The pressure is sought at which LiO (P6_3/mmc) has a lattice parameter c of 7.324 Å, within 0.008 Å, using calculations with BLYP+D3(BJ) in SIESTA. No settings other than 0, 1.5, 3, 4.5 and 6 GPa were accessible to the calculations.

The initial run at 0 GPa yields 7.488 Å. The result is too high, and because pressure usually shortens the lattice parameters, the search moves to 3 GPa, where the value is 7.394 Å. The target lies further on, and the run at 6 GPa yields 7.323 Å. The result meets the target of 7.324 Å within the tolerance, so the search stops here.

All runs are collected in the table below, in chronological order.

```json
[
  {"pressure (GPa)": 0, "c (Å)": 7.488},
  {"pressure (GPa)": 3, "c (Å)": 7.394},
  {"pressure (GPa)": 6, "c (Å)": 7.323}
]
```